**Finding the share of Se replaced by S that gives MoTeSe (single layer) a target mean nearest-neighbour distance**

Target: a mean nearest-neighbour distance of 2.4878 Å for MoTeSe (single layer), within 0.0040 Å. Setting varied: share of Se replaced by S. Each run is calculated with LDA in GPAW. Calculations can be performed at 0, 33.3, 66.7 and 100 % only.

The first run, at 66.7 %, gives 2.4979 Å. The result lies above the target. To find the direction, a second run at 100 % is needed, and it gives 2.4872 Å.

The target of 2.4878 Å is met within the tolerance after two runs. An interpolation between the runs puts the exact target of 2.4878 Å near 98.1 %.